Target: mean nearest-neighbour distance of Al2GaIn4P7 (R3m) equal to 2.4508 Å within 0.0006 Å, varying strain along [11-20] under uniaxial stress. Method PBE, code VASP. Only -3, -1.5, 0, +1.5 and +3 % can be run, and nothing in between.

At 0 % the result is 2.4568 Å. The last value is too high, and stretching a crystal usually moves its atoms apart. The next setting is therefore −3 %, with a result of 2.4453 Å.

From a linear estimate the target lies at about −1.6 %, so next is −1.5 %, the closest available. It gives 2.4509 Å. That is close enough to 2.4508 Å to be within the tolerance, so no further runs are needed.